# Finding the biaxial strain in the (0001) plane that gives Zr3Hf2CN4 (R-3m) the density I want

The question is at which biaxial strain in the (0001) plane the density of Zr3Hf2CN4 (R-3m) reaches 9.52 g/cm³, within 0.01 g/cm³, and r2SCAN calculations in VASP are used to find it. Runs are only possible at -1, -0.5, 0, +0.5 and +1 %, so the answer has to come from one of those settings.

The first run, at 0 %, gives 9.64 g/cm³. The value so far is too high, and since stretching a crystal usually lowers its density, the next setting to try is +1 %, which gives 9.52 g/cm³. The run at +1 % gives 9.52 g/cm³, which satisfies the target, and the search ends after two runs.